We want to find the biaxial strain in the (0001) plane at which B2PN (P3m1) has a volume per atom of 9.082 Å³, within 0.020 Å³. The runs are done with GFN1-xTB, using tblite 0.8.0. The calculations are limited to a fixed set of settings, namely -1.5, -0.75, 0, +0.75 and +1.5 %, and no values in between are available.

A first run at 0 % yields 8.969 Å³.
The value so far is too low. Since stretching a crystal usually gives it more volume, the next setting should lie on the side this indicates, and so we take +1.5 %, which gives 9.206 Å³.
A linear estimate from the last two runs puts the target at roughly +0.72 %. The nearest setting is +0.75 %, which gives 9.087 Å³.
With this the target of 9.082 Å³ is reached within the tolerance, and the search ends after three runs.